Required pressure for a given density of In3Sb2P (I4/mmm)

I want to know at what pressure the density of In3Sb2P (I4/mmm) comes to 6.833 g/cm³, within 0.020 g/cm³, and I determine this from r2SCAN calculations run in VASP. Runs are available only at 0, 1, 2 and 3 GPa.

A first calculation at 0 GPa yields 6.609 g/cm³.
It is known that pressure raises the density. The value I have is too low, so I stepped to 2 GPa on the appropriate side and obtained 6.820 g/cm³.
This value is acceptable, and I stopped the search.